## A target effective hole mass among crystals that contain nitrogen

Among 13 crystals that contain nitrogen, we look for one with an effective hole mass of 0.695 mₑ ± 0.050 mₑ. Candidates are calculated one by one with PBEsol in VASP 6.6.1. The crystal structures were relaxed beforehand with PBE.

Known band gaps of the candidates, from earlier calculations:

| candidate | structure | band gap (eV) |
|---|---|---|
| Lu2ScInN4 | R3m | 0.845 |
| Ti3Si3N8 | P-6 | 1.841 |
| AlGaInN3 | Cc | 1.508 |
| ScAlIn4N6 | Cm | 0.663 |
| Ga3In2N5 | C2 | 0.481 |
| GaInB2N4 | P3m1 | 0.877 |
| GeSnN2 | P2_1/c | 1.116 |
| Al2Ga3InN6 | Cm | 1.613 |
| HfSi2GeN4O2 | P1 | 3.554 |
| GaAl3N4 | Cm | 3.285 |
| Sc4In3N7 | C2/m | 1.353 |
| AlGaInN3 | P3m1 | 0.754 |
| Sc3GaB2N6 | Cm | 2.303 |

In earlier results for crystals that contain nitrogen, band gaps and effective hole masses mostly rise together. A larger band gap thus suggests a larger effective hole mass.

The first candidate is Sc3GaB2N6. Its effective hole mass comes out as 1.252 mₑ.

To lower the result, the next crystal has a smaller band gap: GeSnN2, 1.116 eV, giving 0.673 mₑ.

With this result the target 0.695 mₑ is met, and this crystal is the answer.